Question: at which biaxial strain in the (100) plane does the density of In3SbAsP (Cm) reach 5.008 g/cm³, within 0.010 g/cm³? The answer is obtained from SevenNet-l3i5 calculations in SevenNet. Calculations are available only at -1.2, 0, +1.2 and +2.4 %.

At 0 %, the calculation yields 5.168 g/cm³. It is known that stretching a crystal usually lowers its density. As the value so far is too high, the search continued with +1.2 %. The result was 5.091 g/cm³. A straight line through the last two runs reaches the target at about +2.5 %. The nearest available setting is +2.4 %, which gives 5.013 g/cm³. This is within the tolerance of the target, and the search ends.

Complete list of runs, in order of execution:

```
strain (%)  density (g/cm³)
0                     5.168
1.2                   5.091
2.4                   5.013
```